**A worked search: the volume per atom of crystals of space group P4/mmm**

Which of 12 crystals of space group P4/mmm had a volume per atom of 10.940 Å³, within 0.700 Å³? To find out, we calculated the volume per atom of one candidate at a time, using r2SCAN in VASP 6.6.1.

For every candidate, the mean atomic mass was known in advance. It is given in the table below.

| candidate | mean atomic mass (u) |
|---|---|
| CsGeI2Br | 107.8 |
| Zn2TeSe | 84.3 |
| K3TaNb2O9 | 41.9 |
| ZrTaPb2O6 | 78.3 |
| PtPb3TeSe3 | 147.6 |
| NbAl2Ni9 | 56.3 |
| TiGaN2 | 36.4 |
| La2PN | 80.7 |
| K2HfMoO6 | 44.9 |
| Sr2NbAlO6 | 39.1 |
| Al5InN6 | 27.8 |
| Pt2SeO | 121.3 |

Our choice was guided by earlier results for crystals of space group P4/mmm. In those, a higher mean atomic mass had mostly come with a larger volume per atom. We began with Al5InN6 and obtained a volume per atom of 9.143 Å³. Too low. We moved to a crystal with a higher mean atomic mass and chose TiGaN2, at 36.4 u. Its result was 9.706 Å³. From a linear estimate through the last two points, the target lay near a mean atomic mass of 55.2 u. The nearest candidate left was NbAl2Ni9, with 56.3 u. Its result was 11.297 Å³. This was the crystal we had been looking for, so the search stopped here.